Among 8 crystals of space group R3m, the aim is to find one whose density of states at the Fermi level equals 0.325 states/eV per atom to within 0.030 states/eV per atom. Candidates are calculated one after another with PBE+D3(BJ) in GPAW.

The volume per atom of the candidates, as obtained in earlier calculations, is summarised in the following table.

| candidate | volume per atom (Å³) |
|---|---|
| TaS2 | 18.702 |
| NbSeS | 19.641 |
| In2Te2S | 27.084 |
| ReTeSe | 21.253 |
| GaAsTeSe2 | 23.203 |
| NbS2 | 18.464 |
| GaInTeSe2 | 24.465 |
| GePbAs2 | 30.001 |

For crystals of space group R3m, earlier results indicate that the volume per atom and the density of states at the Fermi level mostly move in opposite directions: a larger volume per atom tends to accompany a smaller value of density of states at the Fermi level. The choice of candidates follows this.

The calculation for TaS2, taken first, yields 0.773 states/eV per atom. This result is too high, so the next candidate has a larger volume per atom: GaInTeSe2, with 24.465 Å³. It gives 0.298 states/eV per atom. The crystal therefore meets the requirement, and no further candidate is examined.